Calculations with rev-vdW-DF2 in VASP were used to find the share of S replaced by Se that brought the lattice parameter b of GeSnS2 (P2_1/c) to 4.333 Å, within 0.004 Å. Settings available for the runs: 0, 12.5, 50, 87.5 and 100 %. Nothing in between could be run.

A first calculation at 12.5 % gave 4.342 Å. Since the value was too high and one run gave no direction, the next run was placed at 50 %. Result: 4.400 Å. The last step went the wrong way, so the next run was at 0 %, on the other side. It gave 4.320 Å. Between the neighbouring settings 0 % and 12.5 % the result crossed the target, 4.333 Å, but neither run landed within the tolerance. Best result: 12.5 %, giving 4.342 Å. A straight-line estimate placed the target near 7 %.